Using UPET with PET-OMat-S, we locate the pressure at which ZrHfTi2Si4 (Pmmm) reaches a lattice parameter c of 7.55 Å to within 0.01 Å. The available settings are limited to 0, 5, 10 and 20 GPa.

A first run at 0 GPa gives a value of 7.58 Å. So far the result is too high. From physics, pressure usually shortens the lattice parameters. This points to 10 GPa, and the run gives 7.52 Å.

From a straight line through the two most recent runs, the target lies at roughly 5.0 GPa. At 5 GPa, the closest available setting, we find 7.55 Å. The search therefore ends after three runs, since the result falls within the tolerance.